Which of 11 crystals that contain caesium has a shear modulus of 4 GPa, within 1 GPa? I calculated the shear modulus for one candidate at a time, using PET-OMAD-S in UPET. The mean nearest-neighbour distance for each candidate, from earlier calculations:

| candidate | structure | mean nearest-neighbour distance (Å) |
|---|---|---|
| Cs2AgSbI6 | P4/mmm | 3.1501 |
| CsRb3I4 | Pm-3m | 3.6964 |
| Cs3LiF4 | Pm-3m | 2.8776 |
| Cs3RbBr4 | Pm-3m | 3.5585 |
| Cs2ScCuCl6 | P-3m1 | 2.7066 |
| CsKBr2 | P4/mmm | 3.4663 |
| Cs2InAgI6 | P4/mmm | 3.1204 |
| Cs2PdC2 | P-3m1 | 2.2094 |
| CsSnI3 | cubic perovskite | 3.3132 |
| CsCl | rock salt | 3.4445 |
| CsRbH2 | P4/mmm | 3.0532 |

Among crystals that contain caesium, a larger mean nearest-neighbour distance has mostly gone with a lower shear modulus in earlier results. That guided the choice here.

1. First candidate: CsRbH2, giving 8 GPa.
2. The value is too high, so a larger mean nearest-neighbour distance is needed. CsRb3I4, at 3.6964 Å, gives 4 GPa.

So this crystal is the one that was wanted, and no further candidates need to be checked.